I ask at which biaxial strain in the (001) plane the volume per atom of Mg4Te3Se (Cm) reaches 31.896 Å³, within 0.060 Å³, and answer it with PBE calculations in GPAW. Only the settings -1.5, 0, +1.5 and +3 % are open to calculation.

At 0 % the result is 32.357 Å³. So far the result is too high. It is known that stretching a crystal usually gives it more volume. This points me to -1.5 %, and that run gives 31.903 Å³. This is within the tolerance, so I stop here.